We look for a mean nearest-neighbour distance of 2.6818 Å, within 0.0100 Å, among 14 crystals of space group Pm that contain sulfur. Each candidate is calculated in turn with rev-vdW-DF2 in Quantum ESPRESSO.

For every candidate the mean atomic mass is known in advance. It is given in the table below.

| candidate | mean atomic mass (u) |
|---|---|
| Ga4Tl4Se7S | 105.08 |
| Pb4TeSe2S | 143.30 |
| GaIn3Se2S2 | 79.53 |
| Ge3SnTeSeS2 | 75.91 |
| Ge2Sn2TeS3 | 75.81 |
| WMoSe2S2 | 83.64 |
| Sn4TeSe2S | 99.06 |
| Ge8Se7S | 72.87 |
| Ge4Te2SeS | 82.09 |
| MgPbSeS | 85.63 |
| Ge3SnTe2S2 | 81.99 |
| Mo4Te7S | 109.09 |
| Ge4TeSe2S | 76.02 |
| Ge2Sn2Te2SeS | 93.61 |

To choose among the candidates, we use what earlier results show for crystals of space group Pm that contain sulfur: a higher mean atomic mass mostly comes with a larger mean nearest-neighbour distance.

1. For Ge3SnTeSeS2, the first candidate, the result is 2.5312 Å.
2. The result is too low. We move to a crystal with a higher mean atomic mass, Sn4TeSe2S (99.06 u), which gives 2.7624 Å.
3. A straight line through the last two results puts the target at a mean atomic mass of about 90.99 u. Of the crystals left, Ge2Sn2Te2SeS comes nearest, at 93.61 u, and gives 2.6808 Å.

So this crystal meets the target 2.6818 Å, and no further candidates need to be checked.